Goal: find the shear strain between [001] and [100] that brings the mean nearest-neighbour distance of Mg3ZnO4 (Pmmm) to 2.108 Å, give or take 0.002 Å. Method: MACE-MPA-0, code: MACE. Only 0, +1.12, +2.25 and +3.38 % are available as settings for a run.

Our first setting is 0 %. It gives 2.128 Å. Because the first run already used an extreme setting and its value was too high, the search can only move in one direction. We tried +2.25 % next, which gives 2.108 Å. This is within the tolerance, and the search is complete after two runs.